At which share of In replaced by Ga does the density of AlIn3O6 (R3) reach 6.60 g/cm³, within 0.04 g/cm³? Calculations with LDA in VASP answer this. We can compute results at 0, 33.3, 66.7 and 100 %, and at no other setting.

At 66.7 %, the first run yields 6.34 g/cm³.
The value is too low. A single run gives no direction, so we try 33.3 %. The result is 6.62 g/cm³.
This meets the target of 6.60 g/cm³ within the tolerance. The search ends after two runs.
An interpolation between the runs gives about 35.7 % for exactly 6.60 g/cm³.